The aim of this search is to find the biaxial strain in the (0001) plane at which the volume per atom of Ge2Bi2Te5 (R3m) reaches 31.074 Å³, within 0.040 Å³. The question is answered with LDA calculations in CP2K 2026.2. It should be kept in mind that the runs are restricted to the settings 0, +0.75, +1.5 and +2.25 %.

The initial run is made at +0.75 % and gives 30.531 Å³. Stretching a crystal usually gives it more volume, as is known from physics. With the current value too low, this fixes the side on which the next setting lies, and +1.5 % was therefore run. Its result was 30.790 Å³. Drawing a straight line through the last two runs places the target near +2.32 %. The closest setting that can be used is +2.25 %, and there the result is 31.046 Å³. This result lies close enough to the target, so no further runs are needed.